Screening tantalum-doped crystals by change in volume per atom

We want a crystal among 12 tantalum-doped crystals whose change in volume per atom is 0.819 % to within 0.100 %. Each candidate is calculated separately with r2SCAN in VASP 6.6.1.

Known distances to the site's neighbours from earlier calculations, one per candidate:

```
candidate,crystal structure,defect,mean distance to neighbours (Å)
W2MoN3,P-6m2,"Ta-doped, cell of 24 atoms",2.181
ZrTi3O8,Pm,"Ta-doped, cell of 24 atoms",1.933
ThIr2,cubic Laves,"Ta-doped, cell of 24 atoms",3.126
LiNbCl6,R-3,"Ta-doped, cell of 32 atoms",2.359
GeO2,P4_2/mnm,"Ta-doped, cell of 48 atoms",1.985
Hf2GeSnO8,Immm,"Ta-doped, cell of 36 atoms",2.014
TiC,rock salt,"Ta-doped, cell of 32 atoms",2.183
Nb3Ga2,P4/mbm,"Ta-doped, cell of 30 atoms",2.725
MgTiO3,R3c,"Ta-doped, cell of 40 atoms",1.916
WMo7N8,Pmm2,"Ta-doped, cell of 32 atoms",2.227
V3B2,P4/mbm,"Ta-doped, cell of 30 atoms",2.330
Zr3HfN4,Pm-3m,"Ta-doped, cell of 32 atoms",2.312
```

Earlier calculations on tantalum-doped crystals show distances to the site's neighbours and changes in volume per atom mostly moving in opposite directions: a larger distance to the site's neighbours tends to come with a smaller change in volume per atom. The search relies on this.

The first calculation, for Ta-doped ZrTi3O8, gives a change in volume per atom of 3.244 %. The result lies above the target. A crystal with a larger distance to the site's neighbours comes next, Ta-doped Nb3Ga2 (2.725 Å), and gives -0.094 %. The result lies below the target. A crystal with a smaller distance to the site's neighbours comes next, Ta-doped LiNbCl6 (2.359 Å), and gives 0.079 %. The value is too low. Moving to a smaller distance to the site's neighbours, we take Ta-doped W2MoN3, whose distance to the site's neighbours is 2.181 Å, and obtain 0.776 %. With this result, the crystal fits the target of 0.819 %, and no further candidates are needed. The search took four runs.